This search asks which of 11 crystals that contain copper reaches a minimum optical phonon frequency of 62 cm⁻¹, with a tolerance of 4 cm⁻¹. The calculations use r2SCAN in the unnamed plane-wave code and treat the candidates one by one.

Before we start, it helps to look at what earlier calculations tell us. The following table gives the volume per atom for each candidate.

| candidate | structure | volume per atom (Å³) |
|---|---|---|
| CuInS2 | P3m1 | 21.29 |
| Cu3Sn | P6_3/mmc | 14.05 |
| In5CuSe8 | F-43m | 25.53 |
| Ga3CuP2Se2 | P-4m2 | 21.01 |
| Cu2RuMo | P4/mmm | 13.11 |
| TaCu3S4 | I-42m | 18.69 |
| HfCuN2 | I4_1/amd | 11.42 |
| CuPt | WC type | 13.66 |
| AlCuWMo | F-43m | 14.60 |
| Cu3Pd | I4/mmm | 12.39 |
| Cu5Sn | R32 | 13.14 |

To choose among the candidates, we rely on earlier results for crystals that contain copper. In those, a larger volume per atom has mostly been accompanied by a lower minimum optical phonon frequency.

Our first choice is Cu3Sn. Its minimum optical phonon frequency turns out to be 86 cm⁻¹.

The result is too high. Following our rule, we turn to TaCu3S4, which has a larger volume per atom of 18.69 Å³, and obtain 68 cm⁻¹.

Estimate by straight line: volume per atom ≈ 20.24 Å³. Next Ga3CuP2Se2 (21.01 Å³): 61 cm⁻¹.

So this is the crystal we were looking for, with a result close enough to 62 cm⁻¹. The search took three runs.